# FeS2 (Pnnm): finding the isotropic strain that gives the wanted volume per atom

To find the isotropic strain at which the volume per atom of FeS2 (Pnnm) comes to 11.3 Å³, give or take 0.2 Å³, I did a series of r2SCAN runs in the unnamed plane-wave code. Runs are possible at -5.34, 0, +0.74 and +4.8 % and at no other settings.

At 0 % the result is 13.5 Å³.

The result so far is too high. Since a stretched lattice has more volume per atom, I moved to −5.34 %, which gives 11.4 Å³. That is close enough to 11.3 Å³, so I ended the search here.